Biaxial strain in the (001) plane required for a target density in SiGe2Sn (Cm)

For SiGe2Sn (Cm), the biaxial strain in the (001) plane is varied until the density is within 0.010 g/cm³ of 4.746 g/cm³. The runs use WC in SIESTA 5.4.2. No runs can be made at settings other than -1, 0, +1 and +2 %.

The search begins at 0 %, which gives 4.834 g/cm³. The next run uses +1 % and gives 4.768 g/cm³. It was chosen because the value so far is too high and stretching a crystal usually lowers its density. Continuing in the same direction, the next run is at +2 % and yields 4.708 g/cm³. The results for +1 % and +2 % enclose 4.746 g/cm³, yet both fall outside the tolerance, and these two settings are neighbours. The best available result is therefore 4.768 g/cm³, from +1 %. On a straight line between the two, the target is reached at about +1.4 %.